Here the strain along [001] under uniaxial stress is varied until the density of Pb3SeS2 (I4/mmm) lies within 0.007 g/cm³ of 7.934 g/cm³. Every run uses PBEsol and the unnamed program. Only the settings 0, +0.5, +1 and +1.5 % can be computed. Intermediate values are not available.

The first run, at +0.5 %, gives 7.916 g/cm³. It is known that stretching a crystal usually lowers its density. With the present result too low, that points us towards 0 %, and the calculation there gives 7.949 g/cm³. No available setting meets the tolerance. The target, 7.934 g/cm³, falls between the results at the neighbouring settings 0 % and +0.5 %, and the nearer of them is 0 %, giving 7.949 g/cm³. Interpolating linearly between the two, we would reach the target at roughly +0.23 %.